The question is at which pressure the band gap of AlB3N4 (Pmm2) reaches 2.26 eV, within 0.03 eV. I answered it with PBEsol+D3(BJ) calculations in SIESTA. The geometries come from a prior relaxation with PBE+D3(BJ). Settings other than 0, 1, 2, 3 and 4 GPa cannot be run.

At 0 GPa, the first run gives 2.32 eV. With the first run at the limit of the range giving a value that was too high, every remaining setting lies on one side of it. Next in line was 2 GPa, which gave 2.05 eV.

The results at 0 GPa and 2 GPa bracket the target. At 1 GPa, between them, the value is 2.17 eV. Between the neighbouring settings 0 GPa and 1 GPa, the result crosses 2.26 eV, but neither one is within the tolerance. So no available setting meets the target. The closest result is 2.32 eV, from 0 GPa. Linear interpolation puts 2.26 eV at about 0.4 GPa.

All runs described above are listed below in the order they were made.

```
pressure (GPa)	band gap (eV)
0	2.32
2	2.05
1	2.17
```